Which of 10 crystals that contain tungsten has a density of states near the Fermi level of 0.54 states/eV per atom, within 0.02 states/eV per atom? The density of states near the Fermi level is calculated with rVV10 in VASP, one candidate at a time. Structural relaxation was done in advance, with r2SCAN. For each candidate, the mean atomic mass is known in advance. The table lists it.

| candidate | structure | mean atomic mass (u) |
|---|---|---|
| Nb3W2 | Fmmm | 129.28 |
| Ta3W2 | Fmmm | 182.11 |
| Ta4W | I4/m | 181.53 |
| W2MoSi5Ge | Cm | 75.19 |
| W2GeC | P6_3/mmc | 113.08 |
| WGe2 | I4/mmm | 109.70 |
| ZrTaWN3 | P3m1 | 83.01 |
| NbWSi2Ge2 | C2/m | 79.70 |
| W2Mo3 | Fmmm | 131.11 |
| NbW | Cmme | 138.37 |

For crystals that contain tungsten, earlier results link a higher mean atomic mass to a higher density of states near the Fermi level in most cases. Candidates are chosen with this in mind.

The search starts with W2MoSi5Ge, which gives 0.10 states/eV per atom. The value is too low. The candidate W2Mo3 has a higher mean atomic mass, 131.11 u, and its result is 0.55 states/eV per atom. With this result inside the tolerance, the crystal is identified and the search is complete after two runs.